Using LDA in Quantum ESPRESSO, we calculate the transverse speed of sound of one candidate after another from 12 crystals of space group P-3m1 until one comes within 0.100 km/s of 1.970 km/s.

The candidates, with their known mean atomic mass, are listed in the following table.

```
candidate  mean atomic mass (u)
Sc3Au2Pt                 120.65
CdPb2S3                  103.83
Ti3RuOs2                 104.19
Ba3ZnCd2                 117.03
MgBe2N2                   14.07
Cd3Pd2                   110.01
MgBe2As2                  38.43
CrWMo2N4                  60.47
ScInCu2O4                 43.86
MgBe2P2                   20.86
SrIn2H2                   63.86
Ba3Zn2Cd                 109.19
```

Earlier results for crystals of space group P-3m1 show that those with a higher mean atomic mass mostly have a lower transverse speed of sound. This guides the choice of the next candidate.

For the first candidate, Cd3Pd2, the transverse speed of sound comes out at 1.644 km/s.

That is too low, so the next candidate is a crystal with a lower mean atomic mass: CdPb2S3, whose mean atomic mass is 103.83 u. It gives 1.953 km/s.

Since this agrees with 1.970 km/s, the crystal sought has been found, after two runs.